The aim of this numerical experiment is to find the pressure at which the density of ReWTe4 (P-6m2) reaches 10.683 g/cm³, within 0.060 g/cm³, using rev-vdW-DF2 calculations in Quantum ESPRESSO. Runs are available at 0, 1.5, 3 and 6 GPa and at no other setting.

At 0 GPa, the starting point of the search, the result is 9.419 g/cm³.

As the current result is too low and pressure raises the density, the search continues on the side this indicates, with 3 GPa. That run gives 10.134 g/cm³.

Drawing a straight line through the two most recent results, we estimate that the target is reached near 5.3 GPa. We therefore run at 6 GPa, the closest available setting, and obtain 10.676 g/cm³.

Since this falls inside the tolerance, the search ends, after three runs in total.